Calculations with LDA in CP2K, one candidate at a time, look for a minimum direct gap of 2.04 eV within 0.08 eV among 15 crystals that contain indium. Below are the formation energies of all candidates, as calculated earlier.

```
candidate   structure  formation energy (eV/atom)
ScInO3            R32                     -2.8359
ScInN2         Pmc2_1                     -1.1199
YSc2InN4        I-4m2                     -1.6883
Al3InP4         P-43m                     -0.5260
Ga2InN3        P6_3mc                     -0.5375
GaInN2         Pmc2_1                     -0.4769
YIn4N5           I4/m                     -0.4637
Sc5InN6         P-3m1                     -1.9934
AlInO3         I4/mcm                     -2.4270
GaIn4P5          Imm2                     -0.2502
In2BN3           P3m1                     -0.0604
Al2In2BAs5         Cm                     -0.1717
GaInCu2O4        C2/m                     -1.3887
Al2In2As3P        R3m                     -0.3395
GaInAsP           R3m                     -0.2770
```

Earlier results for crystals that contain indium show that a higher formation energy mostly goes with a smaller minimum direct gap. This guides the choice of candidates.

YSc2InN4 first. Its minimum direct gap comes out as 0.60 eV. Below the target, so a lower formation energy is tried next. ScInO3, at -2.8359 eV/atom, gives 3.10 eV. A straight line through the last two results gives a formation energy of about -2.3493 eV/atom. The nearest candidate left, AlInO3 with -2.4270 eV/atom, gives 0.90 eV. The results and the search rule point to a formation energy between -2.8359 eV/atom and -2.4270 eV/atom. No untried candidate falls inside that range, so the search stops here. The closest was ScInO3, at 3.10 eV.